At which biaxial strain in the (001) plane does Cr2CdS4 (spinel) reach a strain normal to the plane of 0.57 %, within 0.10 %? We answer that by running r2SCAN calculations in the unnamed plane-wave code. The runs are limited to -1, -0.5, +0.5 and +1 %, with nothing in between.

We start at -1 % and get 1.24 %. We know that a crystal that is stretched in a plane usually gets thinner across it. With the current value too high, the sensible next step is +0.5 %, and that gives -0.63 %. A linear estimate based on the last two runs says about -0.46 %. The nearest setting we have is -0.5 %, giving 0.62 %. This is close enough to 0.57 %, within the tolerance, so the search is done after three runs.